For 11 crystals of space group R-3m, the volume per atom is not yet known. The crystal that reaches 23.19 Å³, within 0.60 Å³, is located by calculating the candidates successively with LDA in CP2K. The candidates, together with their known mean atomic mass, are as follows:

```
candidate	mean atomic mass (u)
Mg3ZnS4	33
Ga3Sn5	100
Sn2TeSe	111
MnS	43
Ti2AlB6	21
Pb4SeS3	125
ZnSnN2	53
ScGaN2	36
GeSb2Se4	90
GaInSb2	107
Y2In5N7	61
```

Within crystals of space group R-3m, earlier calculations show that a larger volume per atom mostly accompanies a higher mean atomic mass. Candidates are chosen with this in mind.

Starting with ScGaN2, one obtains a volume per atom of 10.07 Å³. As the result falls short of the target, the next candidate should have a higher mean atomic mass. GaInSb2, with 107 u, gives 24.82 Å³. A straight line through the preceding two results points to a mean atomic mass of about 99 u. The candidate nearest this value is Ga3Sn5 (100 u), for which 23.25 Å³ is obtained. The search thus ends with this crystal, whose value matches the target of 23.19 Å³ within the tolerance.